Which share of Cl replaced by Te gives the wanted maximum gap near the Fermi level for BeCl2 (Ibam)

Target: a maximum gap near the Fermi level of 3.66 eV for BeCl2 (Ibam), within 0.04 eV. The setting to vary is the share of Cl replaced by Te. All runs use r2SCAN+D3(BJ) in VASP. The search is limited to 0, 5, 12.5 and 25 %. Runs cannot be made at any other setting.

The search starts at 12.5 %. The result is 3.77 eV. The result lies above the target. A second setting is needed to see the trend. At 5 %, the value is 3.93 eV.

The value moved away from the target. So the search turns round, to 25 %. The result is 3.59 eV. Settings 12.5 % and 25 % are adjacent. One result lies above 3.66 eV and the other below. Neither falls within the tolerance. The search stops here. The nearest result is 3.59 eV, from 25 %. A straight-line estimate for the target is about 20.1 %.